The aim is to find the biaxial strain in the (0001) plane that brings the density of InGaZnO4 (R3m) to 6.231 g/cm³, within 0.020 g/cm³. Each run is a PBEsol calculation in Quantum ESPRESSO. For reference, the available settings are -2.4, -1.2, 0, +1.2 and +2.4 %, and no others.

Starting at -2.4 %, the calculation gives 6.561 g/cm³. It is known that stretching a crystal usually lowers its density. With the current value too high, the next setting to try is 0 %, which yields 6.395 g/cm³. A linear estimate from the last two runs puts the target near +2.4 %. The closest setting that can be used is +2.4 %, and it gives 6.245 g/cm³. That is close enough to the target of 6.231 g/cm³, and the search stops here.